Runs with PET-OMat-S in UPET were made to find the biaxial strain in the (100) plane at which CrP (Pnma) had a density of 5.770 g/cm³, within 0.020 g/cm³. The workflow allowed runs at -4.5, -3, -1.5 and 0 % and at no other settings.

The search began at 0 %, which gave 5.656 g/cm³. The current value was too low, and stretching a crystal usually lowers its density. Accordingly, -1.5 % was chosen as the next setting. Its run gave 5.769 g/cm³. This value was accepted as within the tolerance, which ended the search.